At which biaxial strain in the (0001) plane does the density of BaLiAs (P-6m2) reach 4.71 g/cm³, within 0.02 g/cm³? Calculations with PBEsol in Quantum ESPRESSO are used to answer this. Calculations are available at -2.4, -1.2, 0, +1.2 and +2.4 % and at no other settings.

We begin at 0 %, where the calculation yields 4.62 g/cm³. The value so far is too low. Since stretching a crystal usually lowers its density, the next setting is −2.4 %, which gives 4.80 g/cm³.

A linear estimate from the last two results puts the target near −1.2 %. The closest setting that can be used is −1.2 %, where the result is 4.71 g/cm³. This lies within the tolerance of the target, and the search ends after three runs.